Which of 8 crystals of four elements has an effective electron mass of 0.072 mₑ, within 0.010 mₑ? To answer this, the candidates are calculated one at a time with PBE+D3(BJ) in CP2K. Before these calculations, the structures were relaxed with PBE.

Below, the band gap of each candidate is given. All values stem from earlier calculations.

| candidate | structure | band gap (eV) |
|---|---|---|
| Zn3GaInO6 | R3m | 0.938 |
| MgCdSn2O6 | R3 | 1.577 |
| Zn5Te2Se2S | R3m | 0.355 |
| Zn3CdTe2Se2 | Cmm2 | 0.616 |
| AlGaInP3 | Cc | 1.544 |
| Ga2Tl2SeS3 | Pm | 1.012 |
| Li2Al3AgO6 | C2/m | 2.352 |
| Cd3Pb3Te4Se2 | P3m1 | 0.529 |

Earlier work on crystals of four elements gives a rule. A larger band gap mostly means a larger effective electron mass. The search follows this rule.

The search begins with Li2Al3AgO6, which gives 0.448 mₑ. This is too high. So the next candidate should have a smaller band gap. It is Cd3Pb3Te4Se2, with a band gap of 0.529 eV. It gives 0.338 mₑ. Since this is too high, Zn5Te2Se2S is chosen next. Its band gap, 0.355 eV, is smaller. It gives 0.081 mₑ. The value is close enough to 0.072 mₑ. This crystal is therefore the answer.